The aim is to find, among 16 crystals of three elements, a crystal whose heat capacity at 300 K is 22.69 J/(K·mol of atoms) within 0.40 J/(K·mol of atoms). We calculate one candidate after another, using PBEsol in Quantum ESPRESSO. Each candidate comes with a known mean atomic mass, as listed below.

```
candidate  structure  mean atomic mass (u)
CaCd2As2       P-3m1                  82.9
Li2GaPd        F-43m                  47.5
SrCd2Ge2      I4/mmm                  91.5
AlPO4            I-4                  20.3
TiNbC2         P-6m2                  41.2
Sc3Au2Pt       P-3m1                 120.6
KNa3Br4        Pm-3m                  53.5
Ti3Ru4Si       Im-3m                  72.0
RbLaSe2         R-3m                  95.6
Ti3AlB         Pm-3m                  36.3
InTlS2          R-3m                  95.8
ZnSiO3           R-3                  28.3
AlCuRh2       P4/mmm                  74.1
Sc2SbP        P4/mmm                  60.7
PbIF          P4/nmm                 117.7
Cs3RbI4        Pm-3m                 124.0
```

Previous results for crystals of three elements point to a simple trend, in which those with a higher mean atomic mass mostly also have a higher heat capacity at 300 K. The choice of candidates follows this trend. Our first choice is InTlS2. Its heat capacity at 300 K is 24.41 J/(K·mol of atoms). The result is above the target, so we pick a crystal with a lower mean atomic mass. CaCd2As2, at 82.9 u, gives 24.58 J/(K·mol of atoms). The result for CaCd2As2 moved away from the target, against the rule of thumb, so the mean atomic mass is not all that counts. We carry on with the search. To bring the result down, we choose Ti3Ru4Si, whose mean atomic mass is lower at 72.0 u. The calculation gives 22.76 J/(K·mol of atoms). Its value matches the target of 22.69 J/(K·mol of atoms) within the tolerance, so this is the crystal the search was meant to find.